Finding a crystal with a chosen density among crystals that contain boron

The question: which of 9 crystals that contain boron has a density of 3.48 g/cm³, within 0.10 g/cm³? The density is calculated with PBE in SIESTA 5.4.2, one candidate at a time. The mean atomic mass is available for all candidates:

```
candidate  structure  mean atomic mass (u)
CdCoB2          Amm2                  48.2
VB2           P6/mmm                  24.2
LiGeBO4          I-4                  22.1
InBSb2           R3m                  92.3
B2SbN           P3m1                  39.3
Al3BAs4          R3m                  48.9
Ta6Si2B        P-62m                 128.1
Nb4BPS2        P-3m1                  59.7
AlB3P2N2        P3m1                  18.7
```

Among crystals that contain boron, a higher mean atomic mass mostly goes with a higher density. Earlier results show this. It guides which candidate to try next.

Starting with CdCoB2, we obtain 7.22 g/cm³. Above the target, so we move to a lower mean atomic mass. AlB3P2N2 (18.7 u) yields 2.99 g/cm³. Drawing a straight line through the last two results gives about 22.1 u for the mean atomic mass. Of those left, LiGeBO4 (22.1 u) is nearest: 3.51 g/cm³. That crystal meets the target of 3.48 g/cm³. The search ends after three runs.